# Share of Cd replaced by Zn needed for a given longitudinal speed of sound in Cd5HgS6 (Pm)

The longitudinal speed of sound of Cd5HgS6 (Pm) is to be brought to 4.50 km/s, within 0.04 km/s, by varying the share of Cd replaced by Zn. Each run is a MACE-MPA-0+D3(BJ) calculation in MACE. The accessible settings are limited to 20, 60, 80 and 100 %.

At 20 % the first run gives 3.92 km/s. With the first run at the edge of the range already too low, the remaining candidates all lie on one side. The next is 60 %, with 4.36 km/s. By a straight line through the last two points, the target lies at about 73 %. 80 % is nearest and gives 4.51 km/s. That is within the tolerance. The search stops here, after three runs.